# Adjusting the shear strain between [001] and [110] to reach a set Fermi velocity in LiZn (Fd-3m)

The shear strain between [001] and [110] at which the Fermi velocity of LiZn (Fd-3m) attains 10.177 ×10⁵ m/s, within 0.005 ×10⁵ m/s, was located by means of PBE calculations in FLEUR MaX-R8.1. All calculations were carried out on structures relaxed beforehand with PBEsol. Runs are available at 0, +1.8, +3.6 and +5.4 % and at no other settings.

We began at +1.8 %, which yielded 10.162 ×10⁵ m/s. The value is too low, and one point alone does not indicate the direction of the trend. A second run at +5.4 % gave 10.075 ×10⁵ m/s. Since the change was in the wrong direction, the next run was placed on the other side, at 0 %, which yielded 10.187 ×10⁵ m/s. No setting met the tolerance. The target of 10.177 ×10⁵ m/s lies between the results for 0 % and +1.8 %, which are neighbouring settings, but neither result is close enough. The nearer of the two is 0 %, with 10.187 ×10⁵ m/s, and linear interpolation between them places the target at about +0.7 %.